## Selecting from crystals that contain arsenic by transverse speed of sound

One at a time, 12 crystals that contain arsenic are calculated with GFN1-xTB in tblite until one has a transverse speed of sound of 2.5 km/s, within 0.1 km/s.

Known values of mean atomic mass for the candidates:

```
candidate	mean atomic mass (u)
AlGaAsP (Pm)	50.65
Al2AsP (Pm)	39.96
B4SbAsP2 (Cm)	37.73
Al2Ga5As6P (R3m)	63.08
Ga8Sb2As3P3 (Pm)	69.94
Ga3InAs4 (P-4m2)	77.96
Al3As2P (Cmc2_1)	43.63
Al2AsP (P3m1)	39.96
Ga2InAs3 (I-4m2)	79.84
B4AsP3 (P-43m)	26.39
Al4As3P (Pmm2)	45.46
In8As5P3 (P2)	86.63
```

Earlier results for crystals that contain arsenic show that those with a higher mean atomic mass mostly have lower values of transverse speed of sound. This guides the choice. The search starts with In8As5P3: 1.8 km/s. The value is too low, so Ga3InAs4 is tried next for its lower mean atomic mass of 77.96 u. It gives 2.1 km/s. The last two results, joined by a straight line, suggest a mean atomic mass of about 66.40 u. Among the rest, Al2Ga5As6P (63.08 u) is nearest. It gives 2.5 km/s. Being close enough to 2.5 km/s, this crystal ends the search.